The task is to find, among 11 crystals with the Heusler structure that contain gold, a crystal whose elastic constant C44 is 37.96 GPa to within 1.00 GPa. Each candidate is calculated separately using VASP 6.6.1 with PBEsol. Before choosing, I collected the formation energy of each candidate from earlier calculations, as shown in the following table.

<table>
<tr><th>candidate</th><th>formation energy (eV/atom)</th></tr>
<tr><td>Sr2AuP</td><td>−0.89</td></tr>
<tr><td>ScAlAu2</td><td>−0.74</td></tr>
<tr><td>Cd2AgAu</td><td>−0.14</td></tr>
<tr><td>HfGaAu2</td><td>−0.44</td></tr>
<tr><td>MgScAu2</td><td>−0.77</td></tr>
<tr><td>TiAlAu2</td><td>−0.48</td></tr>
<tr><td>Mg2AgAu</td><td>−0.45</td></tr>
<tr><td>AgAuPd2</td><td>−0.04</td></tr>
<tr><td>TiGaAu2</td><td>−0.35</td></tr>
<tr><td>TiInAu2</td><td>−0.34</td></tr>
<tr><td>NaAu2Sb</td><td>−0.16</td></tr>
</table>

Earlier results for crystals with the Heusler structure that contain gold show that those with a higher formation energy mostly have a higher elastic constant C44, and I used this to guide my choice. I started with TiGaAu2. Its elastic constant C44 comes out as 59.90 GPa. Above target, so the next candidate is ScAlAu2, with a lower formation energy of −0.74 eV/atom. It gives 37.31 GPa. I therefore ended the search here, since this is the crystal I set out to find.